Required biaxial strain in the (100) plane for a given maximum atomic spin moment of Co2AuSn (P4/mmm)

This memo records a search for the biaxial strain in the (100) plane at which Co2AuSn (P4/mmm) reaches a maximum atomic spin moment of 1.375 μB, give or take 0.003 μB. All runs use MVS in VASP. All structures used here had already been relaxed with PBEsol. I can run the calculation at -2, -1, 0, +1 and +2 % and at no other setting.

My first setting was 0 %, which gives 1.394 μB. That is too high, and one run does not tell me which direction to go, so I tried +2 % next. It gives 1.527 μB. Wrong direction. The next run is at -1 %, on the other side, with 1.382 μB. Closer, but still short of the target. Going further, to -2 %, gives 1.375 μB. This value is acceptable, and I stopped the search.

Below is a summary of each run mentioned so far, kept in the order they were made.

| strain (%) | max. spin moment of an atom (μB) |
|---|---|
| 0 | 1.394 |
| 2 | 1.527 |
| -1 | 1.382 |
| -2 | 1.375 |